Calculations with PBEsol in CP2K are used to find the biaxial strain in its plane at which the minimum direct gap of NbIBrO (single layer) comes to 0.87 eV, within 0.01 eV. The choice of setting is confined to -0.75, 0, +0.75 and +1.5 %, as runs cannot be performed anywhere else.

A first run was made at -0.75 %, giving 0.84 eV. The first run used an extreme setting and gave too low a value. The search can therefore proceed in one direction only, and 0 % is selected next. The result is 0.87 eV. The result lies within the tolerance of the target, and no further runs are made. In total, two runs were required.